Calculations with PBEsol in VASP 6.6.1 are used to determine the strain along [100] under uniaxial stress at which Al2Ga4As3P3 (Pm) attains a band gap of 0.96 eV, to within 0.01 eV. At our disposal are runs at the settings 0, +1.2, +2.4 and +3.6 % and at no others, and it is within this set that the answer has to be found.

The first run, at 0 %, gives 1.13 eV. The search began at an end of the available settings, where the result proved too high. With every remaining option on the opposite side, the natural next step was +1.2 %, and it produced 1.04 eV. A straight line through the last two runs reaches the target at about +2.3 %. The nearest available setting is +2.4 %, which gives 0.96 eV. This lies within the tolerance, and the search ends here.